Using tblite with GFN1-xTB, the workflow calculates the volume per atom of 11 crystals of space group R3m one by one until it finds a value of 12.3 Å³, within 0.6 Å³.

The table below gives the mean atomic mass of each candidate, which is available before the search begins.

| candidate | mean atomic mass (u) |
|---|---|
| Si6GeSn3 | 59.7 |
| In8As5P3 | 86.6 |
| Al4GaP5 | 33.3 |
| In7Sb2As4P | 98.4 |
| AlGaIn2AsP3 | 61.8 |
| TiSi2N4 | 22.9 |
| Al2GaInP4 | 45.3 |
| GaAlP2 | 39.7 |
| Al5B2As5P2 | 42.4 |
| GeSn | 95.7 |
| Al3In4P7 | 54.1 |

In earlier results for crystals of space group R3m, crystals whose mean atomic mass is higher mostly have a volume per atom that is larger, which serves as a guide for the selection. Beginning with Al2GaInP4, the workflow obtains a volume per atom of 22.7 Å³. With the last result too high, TiSi2N4 is chosen next for its lower mean atomic mass of 22.9 u. Its calculation gives 8.9 Å³. Drawing a straight line through the two most recent results places the target near a mean atomic mass of 28.4 u. The nearest remaining crystal is Al4GaP5, at 33.3 u, which yields 21.6 Å³. No crystal found in the search reaches 12.3 Å³, and the workflow therefore closes after three runs. Following the rule used to choose candidates, and in light of the values already computed, the mean atomic mass of the wanted crystal is expected to lie between 22.9 u and 33.3 u. None of the untried candidates does, so the search ends with TiSi2N4's 8.9 Å³ as the closest result.